### A crystal with a chosen electron affinity from among films with (11-20) faces

Among 10 films with (11-20) faces, we look for one whose electron affinity comes to 4.4 eV within 0.1 eV, calculating the electron affinity with PBE in PySCF for one candidate after another. All structures had first been relaxed with PBEsol, and the present calculations were carried out on these relaxed structures.

The table below gives the band gap of every candidate, taken from earlier calculations.

```
candidate,crystal structure,film,band gap (eV)
SnGeSiC(11-20),R3m,3.7 Å,0.82
GeSnPCl(11-20),R3m,7.8 Å,0.45
In5As4P(11-20),R3m,6.4 Å,0.46
SnPbSe2(11-20),R-3m,8.5 Å,0.82
BiSb(11-20),R3m,6.7 Å,0.17
Al2CO(11-20),P-6m2,3.5 Å,2.45
TlBiS2(11-20),R-3m,4.1 Å,1.87
In3As2P(11-20),P3m1,4.3 Å,1.64
GeSnTeSe(11-20),R3m,6.3 Å,0.35
Cd2TeS(11-20),P3m1,6.5 Å,1.86
```

Earlier results for films with (11-20) faces show that those with a larger band gap mostly have a smaller electron affinity. This guides the choice among the candidates.

The first candidate is Cd2TeS(11-20), whose electron affinity comes out as 3.8 eV.

Being too low, this points towards a smaller band gap. The candidate SnGeSiC(11-20), with a band gap of 0.82 eV, gives 4.2 eV.

Taking the last two results as lying on a straight line, one expects the target near a band gap of 0.30 eV. We therefore calculate GeSnTeSe(11-20), whose band gap of 0.35 eV is the closest left, and obtain 4.1 eV.

With GeSnTeSe(11-20) the result moves away from the target rather than towards it. The band gap is thus not all that matters, though it still guides the further search. To raise the result, a crystal with a smaller band gap is chosen, namely BiSb(11-20) at 0.17 eV, and it yields 4.3 eV.

This meets the target 4.4 eV within the tolerance, and the search among the crystals concludes after four runs.